# The strain along [0001] under uniaxial stress at which GaBSbP (P3m1) reaches the wanted volume per atom

We looked for the strain along [0001] under uniaxial stress that brings the volume per atom of GaBSbP (P3m1) to 19.669 Å³, with a tolerance of 0.050 Å³, using PBE in GPAW 26.7.0. The calculations could be done at -4.5, -3, -1.5 and 0 % only.

We started at 0 % and got 19.764 Å³. Our current value is too high. From physics we expect that stretching a crystal usually gives it more volume. Following that, we chose −3 %, and it gave 19.315 Å³.

The runs at −3 % and 0 % enclose the target. At −1.5 %, between them, the result is 19.536 Å³. The target of 19.669 Å³ lies between the results for −1.5 % and 0 %, which are neighbouring settings, but neither result is within the tolerance. The closest one is 0 % with 19.764 Å³. A straight line between the two results would reach the target at about −0.6 %.